Screening films with (100) faces that contain selenium by surface energy

Search among 10 films with (100) faces that contain selenium for a surface energy of 1.140 J/m², within 0.040 J/m². Each candidate is calculated separately with MACE-MPA-0, using MACE.

For each candidate, the mean nearest-neighbour distance is already available from previous calculations:

| candidate | crystal structure | film | mean nearest-neighbour distance (Å) |
|---|---|---|---|
| RuSe2(100) | Pnnm | 7.4 Å | 2.39 |
| Pb5SeS4(100) | C2/m | 12.3 Å | 2.81 |
| NaCuSe(100) | P4/nmm | 8.1 Å | 2.59 |
| FeSe2(100) | Pnnm | 16.5 Å | 2.31 |
| Cd2SeS(100) | Pmn2_1 | 4.2 Å | 2.53 |
| Cd2HgTe2Se(100) | I-4m2 | 4.6 Å | 2.72 |
| Cu3SbSe4(100) | I-42m | 11.5 Å | 2.43 |
| ZnCd2Se2S(100) | I-4m2 | 10.5 Å | 2.51 |
| Cd5Te4Se(100) | I-4m2 | 4.5 Å | 2.74 |
| Cd3TeSeS(100) | Imm2 | 6.6 Å | 2.63 |

Earlier results for films with (100) faces that contain selenium show that those with a larger mean nearest-neighbour distance mostly have a lower surface energy. This guides the choice of the next candidate. We start with ZnCd2Se2S(100). The result is 0.299 J/m². The last result is too low, so the next candidate has a smaller mean nearest-neighbour distance: FeSe2(100), with 2.31 Å. It gives 1.156 J/m². The tolerance is met, and the search ends with this crystal.